### Reaching a target minimum direct gap in B5P3N2 (Imm2) by varying the biaxial strain in the (010) plane

The task is to find the biaxial strain in the (010) plane that brings the minimum direct gap of B5P3N2 (Imm2) to 1.653 eV, within 0.002 eV. Each run is an HSE06@PBE calculation in GPAW 26.7.0. These calculations use structures that were relaxed with PBE. Runs are available only at 0, +1, +2 and +3 %.

The starting point is +1 %. There the value is 1.627 eV. The value lies below the target. One point does not fix the direction. So we try 0 % next, which gives 1.568 eV. We moved in the wrong direction. The next setting, +2 %, lies on the other side. The result is 1.654 eV. The result is close enough to 1.653 eV. The search is complete after three runs.